A crystal with the wanted minimum direct gap among crystals that contain silicon

This search covers 10 crystals that contain silicon. The aim is a minimum direct gap of 2.8 eV, within 0.2 eV, calculated with PW91 in GPAW, one crystal after another. The structures come from an earlier relaxation with PBE, a different method from the one used here.

The mean atomic mass is already known for every candidate:

```
candidate         mean atomic mass (u)
SiGeO4 (P-6m2)                    27.5
HfSi2O6 (C222)                    36.7
Si5SnC6 (P3m1)                    27.6
Si3N4 (P6_3/m)                    20.0
ZrHfSi2O8 (I-4)                   37.8
ZrSi2O6 (C222)                    27.0
In2Si2O7 (C2/m)                   36.2
Hf2SiSnO8 (Cmm2)                  52.6
SiGe3 (Cm)                        61.5
OsSi (P2_13)                     109.2
```

The choice follows a trend from earlier results: in crystals that contain silicon, the mean atomic mass and minimum direct gap mostly move in opposite directions, so a higher mean atomic mass points to a smaller minimum direct gap.

The calculation for ZrSi2O6, our first pick, gives 5.3 eV.

Since the value is too high, we try SiGe3, which has a higher mean atomic mass (61.5 u). Result: 0.3 eV.

A straight line through the last two results puts the target at a mean atomic mass of about 44.2 u. Of the candidates left, ZrHfSi2O8 comes nearest (37.8 u) and gives 4.4 eV.

Linear estimate: a mean atomic mass of about 47.0 u. Nearest remaining candidate: Hf2SiSnO8 (52.6 u). Result: 2.8 eV.

This crystal fits 2.8 eV, so the search closes after four runs.